The aim here is to find the pressure at which the lattice parameter c of GePbP2 (R3m) comes to 24.787 Å, within 0.070 Å. Each step is a rev-vdW-DF2 calculation run in CP2K. Calculations are available only at 0, 1.5, 3 and 6 GPa, so the answer has to be one of these settings.

We begin at 0 GPa and obtain 26.157 Å. 1.5 GPa is the next choice: the value is too high, and pressure usually shortens the lattice parameters. It yields 25.418 Å. The linear estimate from the last two runs is about 2.8 GPa. The nearest setting we can use is 3 GPa, giving 25.018 Å. We are closer but not there yet. Going further, to 6 GPa, yields 24.775 Å. The result is therefore acceptable and no further runs are needed. If we interpolate between the runs, we find that precisely 24.787 Å corresponds to about 5.85 GPa.